Searching crystals of space group P-4m2 for a given elastic constant C12

To find which of 8 crystals of space group P-4m2 reaches an elastic constant C12 of 5.0 GPa (within 0.4 GPa), I calculated candidates one after the other using PET-OMat-S+D3(BJ) in UPET.

Here is the volume per atom for each candidate, taken from earlier calculations:

```
candidate  volume per atom (Å³)
CdHgI4                     40.3
CdHgCl4                    26.3
Ga3InN4                    12.5
Ga3InSb4                   30.3
Ga3InP4                    21.4
Ga3InAs4                   24.3
Zn2SeS                     21.0
Hg2SeS                     27.7
```

Among crystals of space group P-4m2, a larger volume per atom has mostly gone with a lower elastic constant C12 in earlier results. That steered which candidate I picked next.

1. The first candidate was CdHgCl4, and its elastic constant C12 came out as 32.5 GPa.
2. To bring the value down, I chose CdHgI4, with a larger volume per atom of 40.3 Å³, and it gave 5.0 GPa.

This one fits, and the search ended after two runs.